Our aim is to find the biaxial strain in the (001) plane at which CaF2 (fluorite) has a volume per atom of 13.128 Å³, within 0.010 Å³. To this end we carry out a series of PBEsol calculations in VASP 6.6.1. We should keep in mind that runs are possible only at -1.5, -1, -0.5 and 0 %.

Starting at 0 %, we obtain 13.317 Å³. So far the result is too high. Physics tells us that stretching a crystal usually gives it more volume, and following that hint we move to -0.5 %, where the value comes out at 13.223 Å³. A linear estimate from the last two runs places the target near -1.01 %. The nearest setting we can use is -1 %, and there the calculation gives 13.130 Å³. The result therefore lies close enough to the target of 13.128 Å³, and we stop after three runs.

For reference, the runs discussed above are gathered in the following table in the order in which they were made.

```
strain (%)  volume per atom (Å³)
0                         13.317
-0.5                      13.223
-1                        13.130
```